**Search among sheets that contain selenium for a target electron affinity**

Among 11 sheets that contain selenium, the search looks for an electron affinity of 3.867 eV, allowing 0.070 eV. Each candidate is calculated separately with LDA in CP2K 2026.2. Each candidate has a band gap from earlier calculations. These are listed below.

\begin{tabular}{lrr}
\hline
candidate & form & band gap (eV) \\
\hline
GeSnSe4 & single layer & 0.2 \\
GeAsSe & 2 layers & 1.7 \\
Ge8Te5Se3 & single layer & 0.7 \\
GeSnSe2S2 & single layer & 0.2 \\
BiAs3Te4Se2 & single layer & 0.7 \\
Zr3Se4S2 & single layer & 0.4 \\
In12TeSe10S & single layer & 1.6 \\
ZrSe2 & single layer & 0.3 \\
Bi2Se3 & parallel, Se over a deeper Se & 0.4 \\
MoSe2 & 5 layers & 0.8 \\
BiSb3Te4Se2 & single layer & 0.7 \\
\hline
\end{tabular}

Among sheets that contain selenium, a larger band gap has mostly gone with a smaller electron affinity in earlier results. The search uses this as a guide.

The calculation for BiAs3Te4Se2 comes first and yields 4.410 eV.

This is too high, so the next candidate has a larger band gap: MoSe2, with 0.8 eV. It gives 4.186 eV.

Too high. A crystal with a larger band gap is chosen, In12TeSe10S (1.6 eV), and gives 4.407 eV.

In12TeSe10S moved the value away from the target. The band gap is therefore not the only factor, and the search continues. Since the value is above the target, the search moves to a larger band gap. GeAsSe, at 1.7 eV, yields 3.857 eV.

The search ends with this crystal.